Determination of the thickness of a film with (0001) faces required for a target minimum direct gap in ZnSnO3 (R-3)

The aim was to identify the thickness of a film with (0001) faces at which ZnSnO3 (R-3) has a minimum direct gap of 1.70 eV, within 0.04 eV. To this end, PBE calculations were carried out with Quantum ESPRESSO 7.5. Only the settings 4.8, 9.5, 14.3 and 19.1 Å could be sampled in the calculations.

A value of 1.95 eV resulted from the initial run at 9.5 Å. The first result is above the target, so a second point at 19.1 Å was calculated to find the direction of change. A value of 1.60 eV was obtained. With the target between the values obtained at 9.5 Å and 19.1 Å, the setting 14.3 Å was tried next, giving 1.72 eV. With this value, the target is reproduced within the tolerance, and the search was terminated.